The share of Al replaced by B at which AlN (wurtzite) attains a prescribed mean nearest-neighbour distance

The aim is to find the share of Al replaced by B at which the mean nearest-neighbour distance of AlN (wurtzite) reaches 1.617 Å within 0.020 Å. Each run uses PBEsol in GPAW. Only the settings 0, 16.7, 66.7, 83.3 and 100 % are available for calculation.

Run 1 is at 0 % and gives 1.896 Å. A value that is too high at the end of the range leaves only one direction open. This was the case for the first run. The next run used 66.7 %. The calculation gave 1.629 Å. This result matches the target of 1.617 Å within the tolerance. The search ends here, after two runs.